The electron affinity of NaAlSeS (R3m) should come to 2.850 eV, within 0.003 eV. The question is which thickness of a film with (11-20) faces achieves this. Runs with PBE in VASP are used to find out. The geometries were not relaxed in these runs. They had been relaxed with LDA before. The search is limited to 5.4, 9, 12.6 and 16.2 Å. Runs cannot be made at any other setting.

The first run is at 16.2 Å. It gives 2.934 eV. Run one sat at the edge of the available settings. It came out too high. The remaining candidates all lie on one side. Next is 12.6 Å. Its value is 2.848 eV. This is within the tolerance. The search ends.